Transverse speed of sound of crystals of space group Pm: screening for a target value

One candidate at a time, PBEsol calculations in VASP 6.6.1 are used to find which of 11 crystals of space group Pm reaches a transverse speed of sound of 2.8 km/s, to within 0.1 km/s. For reference, the volume per atom of each candidate, known from previous calculations, is tabulated here.

\begin{tabular}{lr}
\hline
candidate & volume per atom (Å³) \\
\hline
Al3GaSb2As2 & 25.88 \\
Al2In2AsP3 & 23.47 \\
ScZnAlSnN4 & 12.83 \\
Al3InAs4 & 24.12 \\
ZrHfGeSnO8 & 11.68 \\
CsKAg4IBrCl4 & 30.12 \\
GaIn3S4 & 22.24 \\
ZrSiGeSnO8 & 10.53 \\
GeSnS2 & 21.23 \\
CsSrBr2Cl & 39.45 \\
Al2Ga2Sb3P & 26.62 \\
\hline
\end{tabular}

Among crystals of space group Pm, earlier results indicate that a larger volume per atom mostly goes with a lower transverse speed of sound. The choice of candidates was guided by this.

For ZrSiGeSnO8, taken first, the transverse speed of sound is found to be 4.4 km/s. To bring the value down, Al3InAs4 is calculated (volume per atom 24.12 Å³, larger): 2.8 km/s. This result meets the target of 2.8 km/s, so the crystal sought has been found, after two runs.